## Screening films with (001) faces for a target ionisation energy

This search goes through 11 films with (001) faces to find one with an ionisation energy of 5.5 eV within 0.1 eV. The calculations use PBEsol in VASP, one crystal at a time.

The following table lists the mean nearest-neighbour distance of each candidate, taken from earlier calculations.

```
candidate        crystal structure                     film  mean nearest-neighbour distance (Å)
NbInO4(001)                   P2/c                    5.1 Å                                 1.91
SrCuO2(001)                   Cmcm                    7.8 Å                                 2.02
Ag2CO3(001)                 P2_1/m                    9.8 Å                                 1.56
TiO2(001)                 I4_1/amd                   12.0 Å                                 1.93
TeO2(001)                 P4_32_12                    9.3 Å                                 1.89
TiGeO4(001)                 P2_1/c                    7.4 Å                                 1.84
YScInN3(001)                     –   10 Å, Y at the surface                                 2.21
TaVO5(001)                  P2_1/m                   12.4 Å                                 1.81
LiScO2(001)               P4_12_12                    8.2 Å                                 1.92
MgWO4(001)                    P2/c                    7.4 Å                                 1.85
Cs2CuAgCl4(001)                  –  11 Å, Cu at the surface                                 2.64
```

The choice of candidates is guided by earlier results for films with (001) faces, in which a larger mean nearest-neighbour distance mostly came with a lower ionisation energy.

The search begins with TiO2(001). Its calculated ionisation energy is 6.2 eV. The result lies above the target. We therefore move to a larger mean nearest-neighbour distance and calculate YScInN3(001) (2.21 Å), which yields 2.9 eV. A straight line through the last two results places the target at a mean nearest-neighbour distance of about 1.99 Å. The closest remaining candidate is SrCuO2(001) (2.02 Å), which gives 4.0 eV. According to the search rule and the results of the three runs made so far, the wanted mean nearest-neighbour distance lies between 1.93 Å and 2.02 Å. None of the crystals not yet tried lies in that range. The search therefore ends without a match, the closest result being that of TiO2(001) at 6.2 eV.